Which of the crystals that contain titanium had the wanted minimum direct gap

The goal was to find, among 16 crystals that contain titanium, a crystal with a minimum direct gap of 1.370 eV, give or take 0.090 eV. Candidates were calculated one by one with PBE in CP2K.

The table below shows the mean nearest-neighbour distance for every candidate, taken from earlier calculations.

```
candidate,structure,mean nearest-neighbour distance (Å)
TiSi3O8,Immm,1.80
HfTiO4,I4_1/amd,1.86
TiC2O6,C2,1.43
HfTiPb2O6,I4/m,2.15
LaTiNO2,I2_12_12_1,2.09
BaSrTiPbO6,F-43m,2.19
TiSi2CO8,P3,1.54
Ca3ZrTi2O9,P4/mmm,2.12
Rb2TiCl6,Fm-3m,2.64
HfTi2Pb3O9,P-3m1,2.13
Sr2ZrTiO6,Amm2,2.09
HfTi2Pb3O9,P4mm,2.04
ZrHf2TiS8,I-42m,2.44
TiPtGe,half-Heusler,2.60
TiSnO4,P-3m1,1.85
Ba2CaTi3O9,Amm2,2.04
```

The choice of candidates drew on a pattern seen earlier in crystals that contain titanium: where the mean nearest-neighbour distance was larger, the minimum direct gap was mostly smaller.

The search began with TiSi2CO8, which gave 3.721 eV. Since the value was above the target, ZrHf2TiS8 was tried next, with a larger mean nearest-neighbour distance of 2.44 Å. The result was 0.743 eV. Joining the last two results with a straight line suggested a mean nearest-neighbour distance near 2.25 Å. BaSrTiPbO6, at 2.19 Å, was the nearest remaining choice and gave 1.321 eV. With that result, the search had found its crystal after three runs.